Screening tellurium-doped crystals for a target substitution energy

The task is to identify, among 10 tellurium-doped crystals, a crystal whose substitution energy equals 0.9 eV within 0.1 eV. Calculations are performed with r2SCAN in GPAW 26.7.0 for one candidate at a time. The table below gives, for each candidate, the change in volume per atom obtained in earlier calculations.

```
candidate  crystal structure                      defect  change in volume (%)
Ir2P            antifluorite  Te-doped, cell of 24 atoms                  3.36
CaF2                fluorite  Te-doped, cell of 24 atoms                  5.28
Zn2PBr                  P3m1  Te-doped, cell of 36 atoms                  2.27
TlCl                    Cmcm  Te-doped, cell of 24 atoms                  1.93
TiSn3S8                 R-3m  Te-doped, cell of 24 atoms                  3.00
MgHgSe2               P6_3mc  Te-doped, cell of 32 atoms                  1.47
AlCuSe2                I-42d  Te-doped, cell of 32 atoms                  1.53
Al3AsPN                 P3m1  Te-doped, cell of 24 atoms                  3.71
SrLiSb                  Pnma  Te-doped, cell of 24 atoms                 -0.10
PdSe2                   Pa-3  Te-doped, cell of 24 atoms                  1.46
```

In earlier results for tellurium-doped crystals, those with a larger change in volume per atom have mostly shown a higher substitution energy too, and the selection of candidates relies on this.

1. The search starts with Te-doped CaF2, whose substitution energy is calculated to be 10.2 eV.
2. To bring the value down toward the target, a crystal with a smaller change in volume per atom is chosen next: Te-doped PdSe2, at 1.46 %, which gives 0.0 eV.
3. The straight line through the last two results hits the target near 1.80 % in change in volume per atom. Of the crystals left, Te-doped TlCl is nearest, with 1.93 %. It comes out at 2.8 eV.
4. From the last two results on a straight line, the target lies at about 1.61 % in change in volume per atom. The run on Te-doped AlCuSe2 (1.53 %) gives 0.8 eV.

With this value inside the tolerance, the crystal sought has been found, and the search ends after four runs.